Calculations with RPBE+D3 in VASP 6.6.1 are used to find which of 10 crystals of two elements has an elastic constant C44 of 30.3 GPa to within 2.0 GPa, treating one candidate at a time.

For each candidate, the mean nearest-neighbour distance has already been calculated. The values are as follows.

```
candidate    structure  mean nearest-neighbour distance (Å)
AlN           wurtzite                               1.8940
InSb       zinc blende                               2.8609
InN        zinc blende                               2.1882
AlP           wurtzite                               2.3709
AlAs          wurtzite                               2.4671
GaBi       zinc blende                               2.7795
GaSb       zinc blende                               2.6788
AlSb          wurtzite                               2.6824
InAs       zinc blende                               2.6709
InP        zinc blende                               2.5737
```

Among crystals of two elements, earlier results indicate that a larger mean nearest-neighbour distance mostly goes with a lower elastic constant C44. The search uses this as a guide. The search starts with AlN, for which the calculation gives 111.2 GPa. As the value is too high, a candidate with a larger mean nearest-neighbour distance is selected, namely GaBi, with 2.7795 Å. Its result is 27.2 GPa. A straight line through the last two results puts the target at a mean nearest-neighbour distance of about 2.7468 Å. Of the remaining candidates, AlSb comes closest (2.6824 Å), and it gives 23.5 GPa. With AlSb, the search moved away from the target rather than toward it, in contradiction to the rule of thumb. Evidently more than the mean nearest-neighbour distance is involved. The search is carried on from here. As the value is too low, a candidate with a smaller mean nearest-neighbour distance is selected, namely InP, with 2.5737 Å. Its result is 40.9 GPa. A linear estimate through the last two points indicates a mean nearest-neighbour distance of about 2.6399 Å for the target. The remaining candidate nearest to this is InAs, at 2.6709 Å, which gives 31.5 GPa. With this result inside the tolerance, the search identifies this crystal as the one sought.